Tuning the entropy at 298 K of YS (rock salt) by varying the share of S replaced by Se

Which share of S replaced by Se brings the entropy at 298 K of YS (rock salt) to 29.60 J/(K·mol of atoms) within 0.40 J/(K·mol of atoms)? PBEsol runs in VASP decide it. Only 0, 25, 50, 75 and 100 % are available as settings.

The first setting, 100 %, gives 37.53 J/(K·mol of atoms).

Since the first run already sat at an end of the range and came out too high, the search can only move the other way. 75 % gives 35.91 J/(K·mol of atoms).

The last step helped but fell short, so 25 % is next, giving 31.91 J/(K·mol of atoms).

Right direction, not far enough. Next 0 %: 29.65 J/(K·mol of atoms).

That meets the target of 29.60 J/(K·mol of atoms) within tolerance after four runs. Search complete.

The runs are collected in the table below, earliest first.

| share replaced (%) | entropy at 298 K (J/(K·mol of atoms)) |
|---|---|
| 100 | 37.53 |
| 75 | 35.91 |
| 25 | 31.91 |
| 0 | 29.65 |